### Surface energy among films that contain chromium

The question addressed here is which of 12 films that contain chromium has a surface energy of 3.071 J/m², within 0.100 J/m². The surface energy is calculated for one candidate at a time with PBEsol in Quantum ESPRESSO.

The mean nearest-neighbour distances of the candidates are known from previous calculations and are given below.

```
candidate	crystal structure	film	mean nearest-neighbour distance (Å)
HfTiCrN3(110)	I4mm	4.3 Å	2.03
CrB(110)	I4_1/amd	5.1 Å	1.92
CrMoSi2(001)	P2_1	14.1 Å	2.39
CrPtTe2(11-20)	P-3m1	4.2 Å	2.65
CrPdSb2(10-10)	P-3m1	10.6 Å	2.69
CrFeNiCu(110)	P4mm	6.9 Å	2.37
TiCrSb2(11-20)	P-3m1	6.1 Å	2.68
TaCrC2(10-10)	R-3m	5.3 Å	1.93
CrPbO4(010)	Cmmm	6.7 Å	1.95
CrO2(001)	P4_2/mnm	7.2 Å	1.78
BaCr2As2(101)	I4/mmm	7.6 Å	2.57
CsCrCl3(100)	C2/m	18.6 Å	2.60
```

The choice of candidates rests on earlier findings for films that contain chromium, according to which their mean nearest-neighbour distances and surface energies mostly vary in opposite directions. The first candidate is BaCr2As2(101), and its surface energy comes out at 1.063 J/m². Since the value falls short of the target, the search turns to a crystal with a smaller mean nearest-neighbour distance, namely TaCrC2(10-10) (1.93 Å). The result is 3.099 J/m². Accordingly, this is the crystal sought, and no further candidates need to be examined.